### Selecting from films that contain tin by work function

For 12 films that contain tin, PBEsol calculations in GPAW determine the work function one crystal at a time until one matches 4.547 eV within 0.050 eV. From earlier calculations, the mean nearest-neighbour distance of every candidate is known:

| candidate | crystal structure | film | mean nearest-neighbour distance (Å) |
|---|---|---|---|
| MoSn2(0001) | P6_222 | 4.9 Å | 2.759 |
| CdNiGeSn(10-10) | – | 7 Å, Ge at the surface | 2.490 |
| Si2Ge2SnC(100) | I-4m2 | 5.5 Å | 2.229 |
| CdMo6Sn(0001) | – | 9 Å, Cd at the surface | 2.661 |
| AlIn2Sn3(010) | – | 10 Å, Al at the surface | 2.938 |
| Ba3Ge8Sn7(11-20) | – | 8 Å, Ge at the surface | 2.903 |
| Hf4ZnSn(010) | C2/m | 7.3 Å | 2.868 |
| CrW2Sn6(0001) | – | 7 Å, W at the surface | 2.805 |
| Al2Cu2Sn(0001) | – | 10 Å, Sn at the surface | 2.515 |
| BaSn3(0001) | P6_3/mmc | 8.1 Å | 3.179 |
| SnAs(110) | – | 12 Å, Sn at the surface | 2.746 |
| CuAgSn(100) | I4/mmm | 8.2 Å | 2.626 |

In earlier results, films that contain tin whose mean nearest-neighbour distance is larger mostly show a work function that is smaller. The choice of candidates relies on this.

1. The first candidate is BaSn3(0001), with a work function of 3.564 eV.
2. That is too low, so the next candidate has a smaller mean nearest-neighbour distance: CdMo6Sn(0001), at 2.661 Å. It gives 5.042 eV.
3. A linear estimate from the last two results places the target near a mean nearest-neighbour distance of 2.834 Å. The closest remaining candidate is CrW2Sn6(0001), at 2.805 Å, which yields 4.399 eV.
4. A linear estimate through the last two results gives a mean nearest-neighbour distance of about 2.772 Å for the target. MoSn2(0001), at 2.759 Å, comes closest among those left and yields 4.323 eV.
5. The result for MoSn2(0001) moves away from the target, against the rule of thumb, so the mean nearest-neighbour distance is not all that counts. Since the value is too low, we move to a smaller mean nearest-neighbour distance and calculate SnAs(110) (2.746 Å), which yields 4.532 eV.

With this result inside the tolerance, the search is complete.